# Bi2S3 (single layer): band gap against strain along a shortest lattice vector under uniaxial stress

Aim: find the strain along a shortest lattice vector under uniaxial stress at which Bi2S3 (single layer) has a band gap of 1.023 eV (tolerance 0.020 eV). Method: PBE+D3, run in Quantum ESPRESSO. These calculations use geometries relaxed earlier with PBE. Calculations are limited to the settings 0, +1.5, +3 and +6 %.

At 0 % the result is 1.089 eV. An end setting was used first and its value is too high. Only one side is left to search, and +3 % comes next, with 0.930 eV. From a linear estimate the target lies at about +1.2 %. The run at +1.5 %, as near as is available, gives 1.034 eV. This is close enough to 1.023 eV, so the search ends here, after three runs.

The table below gives every run, in the order carried out.

```
strain (%)  band gap (eV)
0                   1.089
3                   0.930
1.5                 1.034
```